### Finding the biaxial strain in the (001) plane at which SrF2 (fluorite) has the desired minimum direct gap

The aim is to find the biaxial strain in the (001) plane at which the minimum direct gap of SrF2 (fluorite) comes to 7.0 eV, within 0.1 eV. Calculations with PBEsol in FLEUR MaX-R8.1 are used for this. Before these calculations, the structures were relaxed with LDA, which is not the method used here. The available settings are limited to -1.5, 0, +1.5 and +3 %, and no runs can be made at other values.

The search begins at −1.5 %, with a result of 7.3 eV. The first value, obtained at the extreme setting, exceeds the target. Only one side is left open, and the next run, with 0 %, gives 7.2 eV.

The last two runs, joined by a straight line, point to about +3.0 %. At +3 %, the nearest setting available, the result is 6.8 eV. A linear estimate through the two latest runs gives about +1.5 %. The run at the nearest setting, +1.5 %, yields 7.0 eV. This is within the tolerance, and the search ends here.